The question addressed here is which of 9 point defects in crystals that contain sulfur has a change in volume per atom of 3.2 %, within 0.1 %. The change in volume per atom is calculated with PBE+D3(BJ) in VASP for one candidate at a time. The table below gives the distance to the site's neighbours of the candidates, taken from earlier calculations.

```
candidate   crystal structure                                            defect  mean distance to neighbours (Å)
ZrSeS                    P3m1                        As-doped, cell of 27 atoms                             2.69
PtSn3Se2S6                 Cm                         I-doped, cell of 24 atoms                             2.95
HfSeS                    P3m1                        Br-doped, cell of 27 atoms                             2.78
HfS2                CdI2 type                        Sn-doped, cell of 27 atoms                             2.58
Nb2W2Se7S                  Pm                        Br-doped, cell of 24 atoms                             2.66
MoS2                 P6_3/mmc  12.5% Nb, +1% biaxial strain in the (0001) plane                             2.43
TaSnSe2S2                P3m1                                          12.5% Cl                             2.72
MoTeS                    P3m1                         P-doped, cell of 36 atoms                             2.43
WMoSeS3                  P3m1                                          16.7% Cl                             2.58
```

Previous results for point defects in crystals that contain sulfur suggest a common trend: where the distance to the site's neighbours is larger, the change in volume per atom is mostly larger as well, and the search draws on this.

The search opens with P-doped MoTeS, for which the change in volume per atom comes to −1.1 %. Since this is too low, a crystal with a larger distance to the site's neighbours is taken next: I-doped PtSn3Se2S6, with a distance to the site's neighbours of 2.95 Å, which gives 3.2 %. With this result, the crystal in question is identified as the one that was sought, after two runs in total.